## Tuning the strain normal to the plane of Y2Sc3N5 (C2/m) by biaxial strain in the (001) plane

Calculations with PBE, run in VASP 6.6.1, were set up to find the biaxial strain in the (001) plane at which the strain normal to the plane of Y2Sc3N5 (C2/m) reached -0.4 %, give or take 0.1 %. Only a fixed set of settings was available for the simulations: -1.5, -0.75, +0.75 and +1.5 %.

The search began at -0.75 %, which gave 0.4 %. With the current value too high, the search drew on a basic fact: a crystal that is stretched in a plane usually gets thinner across it. Following it, the next run was made at +0.75 % and gave -0.4 %. With that, the target of -0.4 % was met, and the search stopped.